Screening crystals of four elements for a given shear modulus

Among 12 crystals of four elements, we look for one with a shear modulus of 36 GPa, within 3 GPa. Each candidate is calculated in turn with r2SCAN+rVV10 in the unnamed code.

For each candidate, the volume per atom is already known from previous calculations:

| candidate | structure | volume per atom (Å³) |
|---|---|---|
| ZrHf2TiS8 | P2/m | 21.76 |
| ZrTiPb2O6 | P4mm | 13.58 |
| Si3Ge2SnC6 | P-62m | 15.64 |
| MgZnCd2O4 | Amm2 | 14.40 |
| Bi5AsTe3Se3 | P3m1 | 31.01 |
| ScInGe2S5 | P3m1 | 21.96 |
| YScAl2O6 | R3 | 10.50 |
| PbSbS2Br | C2/m | 28.19 |
| LaBiI2O2 | P4mm | 25.39 |
| CrAl3Cd2S8 | R-3m | 19.29 |
| Ba2TiPbO6 | P4mm | 14.25 |
| Mg2ZrTiO6 | P4/mmm | 12.26 |

Within crystals of four elements, earlier results link a larger volume per atom to a lower shear modulus in most cases. This points the search to the next candidate.

1. For ZrHf2TiS8, calculated first, the result is 27 GPa.
2. This is too low, so a crystal with a smaller volume per atom is next: CrAl3Cd2S8, with 19.29 Å³. It gives 36 GPa.

Its value matches the target of 36 GPa within the tolerance, so this is the crystal the search looked for.